For ZrCoBi (half-Heusler), the density should come to 10.43 g/cm³, within 0.01 g/cm³, and the task is to find the strain along [110] under uniaxial stress that does this. Calculations are made with LDA in SIESTA 5.4.2. For reference, the settings that can be run are -1.5, -0.75, 0, +0.75 and +1.5 %. Values in between cannot be computed directly.

At 0 % the result is 10.50 g/cm³. So far the result is too high. It is known that stretching a crystal usually lowers its density. That points to +1.5 % as the next setting, and it gives 10.43 g/cm³. With this result inside the tolerance, the search is complete after two runs.